Which biaxial strain in its plane puts the mean nearest-neighbour distance of HfTeS (single layer) at 2.6690 Å, allowing 0.0008 Å either way? Runs with PBE in VASP provide the answer. Runs were possible at a fixed set of values, namely 0, +0.5, +1 and +2 %.

The search begins at +2 %, which gives 2.6808 Å.

The result is too high. Basic physics says that stretching a crystal usually moves its atoms apart. This makes +0.5 % the sensible next setting. It returns 2.6691 Å.

This result is close enough to the target of 2.6690 Å. The search is over after two runs.